Among 13 crystals of space group P4/nmm, a crystal is sought whose bulk modulus equals 215 GPa to within 8 GPa. Candidates are calculated one after the other with PBEsol in GPAW. The table below gives, for each candidate, the mean nearest-neighbour distance from earlier calculations.

```
candidate  mean nearest-neighbour distance (Å)
KMgBi                                   3.2012
KZnBi                                   3.0646
KCdP                                    2.9066
CsLiSe                                  2.9619
KLiSe                                   2.8551
KMgAs                                   2.9538
HfNbC2                                  2.2287
WSiGe                                   2.6013
NaMnAs                                  2.6640
BaClF                                   2.8143
CsLiTe                                  3.1646
Li6SbAs                                 2.7148
KCdBi                                   3.2054
```

The choice is guided by earlier results for crystals of space group P4/nmm, in which those with a larger mean nearest-neighbour distance mostly have a lower bulk modulus.

A first calculation for KCdP yields 33 GPa. The result lies below the target. Moving to a smaller mean nearest-neighbour distance, the next candidate is HfNbC2, at 2.2287 Å, and it gives 286 GPa. This is too high, so a crystal with a larger mean nearest-neighbour distance is taken next: WSiGe, whose mean nearest-neighbour distance is 2.6013 Å. It gives 210 GPa. Having reached the target after three runs, the search ends with this crystal.